The task is to find the biaxial strain in the (110) plane at which K2AgF4 (I4/mmm) has a volume per atom of 17.27 Å³, within 0.02 Å³. Calculations with vdW-DF-C09 in SIESTA 5.4.2 provide the answer. You can run the calculation only at -1.5, -0.75, 0, +0.75 and +1.5 %.

The search begins at -0.75 %, which gives 17.12 Å³. The current value is too low. From physics we know that stretching a crystal usually gives it more volume, so 0 % is the sensible next choice. It yields 17.19 Å³. A linear estimate from the last two runs points to about +0.86 %. You take the closest setting, +0.75 %, and get 17.27 Å³. That meets the target within the tolerance. The search ends here, after three runs.